The question is which biaxial strain in the (001) plane brings the volume per atom of ZrSn2Pb3O9 (Pmm2) to 13.87 Å³, within 0.01 Å³. Each run uses PET-OMAD-S in UPET 0.3.1. The search is limited to runs at -0.5, 0, +0.5 and +1 %.

The search starts at 0 % and gets 13.95 Å³.

It is known that stretching a crystal usually gives it more volume. With the current value too high, the next setting is −0.5 %, giving 13.88 Å³.

This is within tolerance of the target, 13.87 Å³, and the search ends after two runs.